The aim is to find the share of P replaced by As at which MgP4 (P2_1/c) has a band gap of 0.15 eV (within 0.01 eV), using PBEsol calculations carried out with SIESTA 5.4.2. Structural relaxation had been carried out separately with HSE06, prior to the calculations reported here. Runs are restricted to 0, 12.5, 50 and 75 %.

At 12.5 %, the initial value is 0.36 eV. Because the value is too high and one point alone gives no direction, the next run is placed at 75 %. It yields 0.15 eV. This lies within the tolerance, so the search ends here.